Using EAM in LAMMPS 22 Jul 2025, we look for the strain along [100] under uniaxial stress that brings the volume per atom of Ta3W2 (Fmmm) to 16.861 Å³, within 0.009 Å³. We're limited here, because the only settings available for a run are -3, -2, -1 and 0 %.

We start at 0 %, which gives 17.038 Å³. What we have so far is too high. Physics helps here: stretching a crystal usually gives it more volume. Following that, the next setting is -1 %, and it gives 16.983 Å³. Following a straight line through the last two results lands us near -3.2 %. Running at the closest setting, -3 %, we get 16.866 Å³. That is within the tolerance of the target, so the search stops here.